The search covers 11 lanthanum-doped crystals and stops at one whose change in volume per atom is -1.49 %, within 0.20 %. Calculations use PBEsol in GPAW, one candidate per run. The following table lists the distance to the site's neighbours for each candidate, taken from earlier calculations.

```
candidate   crystal structure                      defect  mean distance to neighbours (Å)
YScGaAu                 P-43m  La-doped, cell of 32 atoms                             3.11
Cs2NaScCl6              Fm-3m  La-doped, cell of 40 atoms                             2.71
CaH2                     Pnma  La-doped, cell of 24 atoms                             2.42
MgZn2Te3                 P3m1  La-doped, cell of 24 atoms                             3.05
Ba2CaWS6                 I4/m  La-doped, cell of 30 atoms                             3.14
SrH2                     Pnma  La-doped, cell of 24 atoms                             2.46
SrSi2                  P4_132  La-doped, cell of 48 atoms                             3.23
HfO2                   P2_1/c  La-doped, cell of 24 atoms                             2.37
BaGa6Ir                P4/mmm  La-doped, cell of 32 atoms                             3.40
Ba3Sc2S6               I4/mmm  La-doped, cell of 33 atoms                             3.39
CeB6                    Pm-3m  La-doped, cell of 28 atoms                             3.02
```

Earlier results for lanthanum-doped crystals show that those with a larger distance to the site's neighbours mostly have a smaller change in volume per atom. The search uses this to choose the next candidate.

For La-doped Cs2NaScCl6, the first candidate, the result is 4.32 %.

The result lies above the target. Next is La-doped BaGa6Ir, whose distance to the site's neighbours of 3.40 Å is larger, and the calculation gives -1.53 %.

The result is close enough to the target, and the search stops at this crystal.